## The biaxial strain in the (001) plane that brings NbNO (P2_1/c) to a chosen minimum direct gap

The goal is to find the biaxial strain in the (001) plane at which the minimum direct gap of NbNO (P2_1/c) comes to 3.11 eV, give or take 0.01 eV. The tool for this is HSE06@PBE, run in GPAW 26.7.0. The crystal structures were relaxed beforehand with PBEsol. The calculations could be run only at -1.5, 0, +1.5 and +3 %.

A first run at 0 % returns 3.16 eV. Too high, then. One point alone does not reveal the direction, so the next run is at +3 %. It returns 3.01 eV. Drawing a straight line through the last two results points to about +1.0 %. The closest setting we can use is +1.5 %. It gives 3.10 eV. The value falls within the tolerance. With three runs, the search is complete.